The goal is to find the pressure at which the minimum direct gap for Si7Ge8Sn (P-4m2) comes to 0.311 eV, within 0.007 eV. I ran PBE calculations in CP2K 2026.2 at several settings. Keep in mind that runs are only possible at 0, 2, 4 and 6 GPa, so the answer has to be one of those settings.

Starting at 0 GPa, the result is 0.402 eV. That first value was too high, and because it came from the setting at the edge of the range, there's just one direction left to try. 2 GPa came next and gave 0.356 eV. The linear estimate from the last two runs is about 4.0 GPa. I used the nearest available setting, 4 GPa, and got 0.313 eV. That sits within the tolerance of the target, so no further runs are needed. Total: three runs.